# Finding the biaxial strain in the (001) plane that gives Sr3Ti2SnO9 (Cmmm) the wanted mean nearest-neighbour distance

The aim is to locate the biaxial strain in the (001) plane for which Sr3Ti2SnO9 (Cmmm) has a mean nearest-neighbour distance of 2.1415 Å, accurate to 0.0010 Å, and MACE calculations at the MACE-MPA-0 level serve this purpose. Calculations are available only at 0, +0.8, +1.6 and +2.4 %, so the answer has to be drawn from these settings.

Starting at 0 %, one obtains 2.1215 Å. The result so far was too low, and since stretching a crystal usually moves its atoms apart, the next run used +1.6 %, which gave 2.1362 Å. A linear estimate based on the two latest runs gives roughly +2.18 %, and the calculation at the closest available setting, +2.4 %, returns 2.1420 Å. The result is therefore close enough to the target, and the search concluded after three runs.